**Search among crystals that contain oxygen for a given mean nearest-neighbour distance**

Using MACE-MPA-0 in MACE, candidates from 10 crystals that contain oxygen are calculated in turn to find a mean nearest-neighbour distance of 2.524 Å, within 0.020 Å.

For guidance, the known mean atomic mass of all candidates:

\begin{tabular}{lr}
\hline
candidate & mean atomic mass (u) \\
\hline
TaAlO4 (I4\_1md) & 45.32 \\
Y4MgP4O (P-43m) & 51.98 \\
ScSn2BiO6 (P4/mmm) & 58.73 \\
Al2O3 (Pna2\_1) & 20.39 \\
Sr3NbRu2O9 (Cmmm) & 46.79 \\
TiGeO3 (cubic perovskite) & 33.70 \\
YAl2InO6 (R3) & 35.37 \\
LaZnPO (P4/nmm) & 62.82 \\
La3BiCl4O4 (I4mm) & 69.29 \\
Mg2ZnCdO4 (Amm2) & 36.30 \\
\hline
\end{tabular}

Among crystals that contain oxygen, a higher mean atomic mass has mostly gone with a larger mean nearest-neighbour distance in earlier results, so that guides which candidate to try.

The first candidate is Al2O3. Its mean nearest-neighbour distance comes out as 1.814 Å.

Since the value is too low, ScSn2BiO6 is tried next for its higher mean atomic mass of 58.73 u. It gives 2.215 Å.

To raise the result, the next crystal has a higher mean atomic mass: La3BiCl4O4, at 69.29 u. Its calculation gives 2.617 Å.

The last two results give a linear estimate of about 66.85 u for the mean atomic mass. Among the remaining crystals LaZnPO is closest, at 62.82 u. It gives 2.430 Å.

Nothing found after four runs. Going by the results and the search rule, the mean atomic mass sought lies between 62.82 u and 69.29 u. No remaining candidate sits in that interval. The nearest result was that of La3BiCl4O4, 2.617 Å.